We want to find the pressure at which B (R-3m) has a band gap of 1.508 eV, give or take 0.010 eV. The runs use mBJ in VASP. Before these calculations, the structures were relaxed with a different method, PBEsol. Keep in mind that calculations can be run only at 0, 2.5, 5, 7.5 and 10 GPa, so the answer has to be one of these settings.

Our starting point is 0 GPa, which gives 1.623 eV. Because the first run already sat at the end of the range and came out too high, every remaining setting lies on one side of it. We therefore continued with 5 GPa and obtained 1.506 eV. This is within the tolerance, so the search ends here. For reference, interpolating between runs gives about 4.91 GPa as the setting for exactly 1.508 eV.